The target is a Debye temperature of 579.50 K, within 10.00 K, among 15 crystals that contain molybdenum. The Debye temperature is obtained for one candidate at a time from MACE-MPA-0 calculations in MACE. The table below gives, for each candidate, the mean nearest-neighbour distance from earlier calculations.

```
candidate       structure  mean nearest-neighbour distance (Å)
NiPtMo2              P2/m                                2.700
FePt2Mo            P4/mmm                                2.718
La2ZnMo3O10         I-4m2                                2.071
Nb3Mo3C4             P4mm                                2.123
TaRuWMo             F-43m                                2.743
CrWMoN3              P3m1                                2.121
Pd8Mo              I4/mmm                                2.726
Li3GaMo2As2O14        P-1                                1.814
Cr3Mo               Fm-3m                                2.563
NbW2Mo2              Fmmm                                2.732
Mo6C5                C2/m                                2.043
NiMo3               Pm-3n                                2.520
Cd2MoC2              Imm2                                2.181
Re3MoO12            Im-3m                                1.891
TiAl3Co3Mo           R-3m                                2.581
```

For crystals that contain molybdenum, earlier results indicate that the Debye temperature is mostly lower where the mean nearest-neighbour distance is larger. The choice of the next candidate follows this.

Starting with CrWMoN3, the calculation gives a Debye temperature of 616.62 K.

The result lies above the target. Moving to a larger mean nearest-neighbour distance, the next candidate is Cd2MoC2, at 2.181 Å, and it gives 232.03 K.

A straight line through the last two results puts the target at a mean nearest-neighbour distance of about 2.127 Å. Of the remaining candidates, Nb3Mo3C4 comes nearest (2.123 Å), and it gives 573.86 K.

This crystal is the one looked for, and no further candidates need to be examined.